Task: find which of 9 crystals that contain aluminium has a formation energy of -0.6194 eV/atom, within 0.0900 eV/atom. Formation energy calculated one candidate at a time with r2SCAN in the unnamed code.

From earlier calculations, volume per atom is already available for each candidate:

```
candidate          volume per atom (Å³)
KNb2AlO6 (P4/mmm)                  12.8
Al6In2As5N3 (Pm)                   18.3
Sc2AlInN4 (Pmmm)                   11.0
Ti4AlInC2 (P-6m2)                  14.4
AlAsPN (Pmm2)                      15.7
Al3SbAs2 (Pm)                      24.9
MnAl2Re3 (Amm2)                    13.6
AlGa4Sb4N (R3m)                    25.1
LaLuAl2O6 (I-42m)                  10.4
```

Earlier results for crystals that contain aluminium show that a larger volume per atom mostly goes with a higher formation energy. This guides the choice of candidates here.

Start with Al3SbAs2: -0.4808 eV/atom.

Above target. The next candidate, Al6In2As5N3, has a smaller volume per atom of 18.3 Å³ and returns -0.5615 eV/atom.

This crystal fits. No further candidates checked.